### Search over strain along [001] under uniaxial stress for a target volume per atom in TiRu (CsCl type)

For TiRu (CsCl type), we searched for the strain along [001] under uniaxial stress at which the volume per atom equals 14.18 Å³ to within 0.01 Å³, using PBEsol as implemented in VASP 6.6.1. Runs could be performed only at 0, +1, +2 and +3 %.

We started at +2 %, which gives 14.25 Å³.
At this point the value is too high. It is known that stretching a crystal usually gives it more volume. Following this, we chose +1 %, which gives 14.18 Å³.
That result lies within the tolerance, so the search stops after two runs.